### Target density of Ga4As3P (Amm2): search over share of Ga replaced by Al

Which share of Ga replaced by Al gives Ga4As3P (Amm2) a density of 3.6 g/cm³, within 0.1 g/cm³? This is determined with PBEsol in VASP. Calculations can be run at 0, 12.5, 50, 87.5 and 100 % only.

First run at 50 %: 4.2 g/cm³. Too high, with no direction known from one run. A second run at 12.5 % yields 4.8 g/cm³. By a straight line through the last two runs, the target lies near 88 %. At 87.5 %, the nearest available setting, the result is 3.6 g/cm³. This is within the tolerance. The search is complete after three runs.